At which thickness of a film with (11-20) faces does the density of states near the Fermi level of ZrHfCN (P3m1) come to 0.503 states/eV per atom, within 0.007 states/eV per atom? I answered this with PBE calculations in GPAW. The settings are limited to 4.8, 6.4, 8 and 9.6 Å, so any run has to use one of them.

The search began at 9.6 Å, with a result of 0.448 states/eV per atom. My first run used a setting at one end of the available range, and its value was already too low. That left only the settings on one side, so I ran 6.4 Å next, which gave 0.524 states/eV per atom. The runs at 6.4 Å and 9.6 Å bracket the target. I tried 8 Å, in between, and got 0.507 states/eV per atom. Since this lies within the tolerance, no further runs were needed. The search took three runs in total.

For reference, here are all of these runs in the order they were carried out.

```
thickness (Å)  DOS within 0.2 eV of the Fermi level (states/eV per atom)
9.6                                                                0.448
6.4                                                                0.524
8                                                                  0.507
```